This search asks at which biaxial strain in the (100) plane the strain normal to the plane of Ta3WC2N2 (Cm) reaches 0.54 %, within 0.10 %. PET-OMAD-S calculations in UPET answer it. For this question, the data set offers runs at -2.4, -1.2, +1.2 and +2.4 % and nowhere else.

The search begins at -2.4 %, which gives 1.09 %.

The current value is too high, and a crystal that is stretched in a plane usually gets thinner across it. The search therefore continues with +1.2 %, where it finds -0.55 %.

The last two runs, joined by a straight line, point to about -1.2 %. The closest available setting, -1.2 %, gives 0.54 %.

That matches the target of 0.54 % within the tolerance, and the search ends after three runs.